## Searching crystals of four elements for a wanted maximum atomic spin moment

Which crystal should we pick? The candidates are 11 crystals of four elements. The goal is a maximum atomic spin moment of 2.85 μB, within 0.10 μB. We compute the maximum atomic spin moment of each candidate separately, with AM05 in SIESTA 5.4.2. Before these calculations, each structure was relaxed with r2SCAN. We already know the density of states near the Fermi level of every candidate from earlier calculations. Here they are.

```
candidate            DOS within 0.2 eV of the Fermi level (states/eV per atom)
CoNi2Pt3Si3 (I-4m2)                                                       0.76
InNi3Au3Sn (Pmm2)                                                         0.86
Sr2HfFeO6 (Fm-3m)                                                         0.37
Nb2CrCN2 (P-3m1)                                                          0.32
LaAl2FeO6 (P4/mmm)                                                        0.12
CoNi2Ru3Si3 (I-4m2)                                                       1.17
TaRuPb2O6 (P4/mmm)                                                        0.37
InNi3Cu3Sn (Pmm2)                                                         0.80
LaTiAl2O6 (P4/mmm)                                                        0.28
Al2FeCo4Mo (R-3m)                                                         0.75
AlRuBi2O6 (R-3m)                                                          0.34
```

We can use a trend seen in crystals of four elements. Those with a higher density of states near the Fermi level mostly have a smaller maximum atomic spin moment.

Candidate one is CoNi2Ru3Si3, with a result of 0.77 μB. With the result below the target, the search moved to Al2FeCo4Mo, whose density of states near the Fermi level is lower at 0.75 states/eV per atom, and obtained 2.81 μB. So this is the crystal that matches the target of 2.85 μB. The search ends.